At what biaxial strain in the (0001) plane does the band gap of CdPbSeS (R3m) reach 0.76 eV, within 0.01 eV? We answer this with LDA (VWN) calculations in FLEUR MaX-R8.1. Before the calculations, the structures were relaxed using r2SCAN+rVV10. We can carry out calculations at -1.5, 0, +1.5 and +3 %, and at no other settings.

A first calculation at 0 % yields 0.61 eV.
Too low, but a single run gives no direction, so we added a run at −1.5 %. It gives 0.51 eV.
That step went the wrong way, so we tried +1.5 %, on the other side, which gives 0.69 eV.
From the last two runs, a linear estimate gives roughly +2.7 %. The run at +3 %, the closest available, yields 0.76 eV.
Close enough to 0.76 eV, so the search is complete.

For reference, the table below gives every run in the order it was made.

```
strain (%)	band gap (eV)
0	0.61
-1.5	0.51
1.5	0.69
3	0.76
```